## Selecting from crystals that contain carbon by effective hole mass

To find a crystal among 16 crystals that contain carbon with an effective hole mass of 1.698 mₑ, within 0.060 mₑ, the candidates were calculated one by one with PBEsol, using GPAW 26.7.0.

Values of the minimum direct gap for all candidates came from earlier calculations and are shown below.

```
candidate           minimum direct gap (eV)
Si3CO8 (Cmmm)                          2.09
Si2CO6 (C2)                            6.34
Sr2Li2TeC (Pmn2_1)                     0.59
SiSnC2 (R3m)                           2.12
Si5SnC6 (Pm)                           1.10
CaHgC2O6 (R-3)                         3.01
HfSi7C8 (P3m1)                         1.23
MgCN2 (R-3m)                           4.50
KPCO (R3m)                             3.55
TiSi2C3 (I-4m2)                        0.76
Si3PbC4 (Pmm2)                         1.14
CO2 (P2_1/c)                           6.22
CdCO3 (R-3c)                           3.67
CsY2AsC (P4mm)                         0.31
Ge2PbC3 (P3m1)                         0.76
Si7GeC8 (F-43m)                        1.33
```

Earlier results for crystals that contain carbon showed that those with a larger minimum direct gap mostly had a larger effective hole mass, and this guided the choice of candidates.

1. The search began with MgCN2, which gave 1.178 mₑ.
2. To bring the value up, the search moved to a larger minimum direct gap: CO2, with 6.22 eV, gave 1.717 mₑ.

This crystal met the target within the tolerance, which concluded the search after two runs.